# Finding among crystals of space group Pnma that contain chlorine a crystal with a given volume per atom

To find which of 10 crystals of space group Pnma that contain chlorine reaches a volume per atom of 28.3 Å³ within 0.3 Å³, the candidates are calculated in turn with PBEsol in GPAW 26.7.0.

The following table gives the mean atomic mass of every candidate, which is known in advance.

| candidate | mean atomic mass (u) |
|---|---|
| CsPbCl3 | 89.3 |
| CdBiS2Cl | 84.2 |
| SrCl2 | 52.8 |
| TlPbCl3 | 103.6 |
| BaCl2 | 69.4 |
| KClO4 | 23.1 |
| SnCl2 | 63.2 |
| KFeCl3 | 40.3 |
| CsSnCl3 | 71.6 |
| PbCl2 | 92.7 |

The choice of candidates is guided by earlier results for crystals of space group Pnma that contain chlorine: there, a higher mean atomic mass mostly comes with a larger volume per atom. For the first candidate, PbCl2, the calculation gives 25.4 Å³. Because the value is too low, the search turns to TlPbCl3, which has a higher mean atomic mass (103.6 u). The calculation gives 28.3 Å³. This crystal is the one that was looked for, so the search ends here.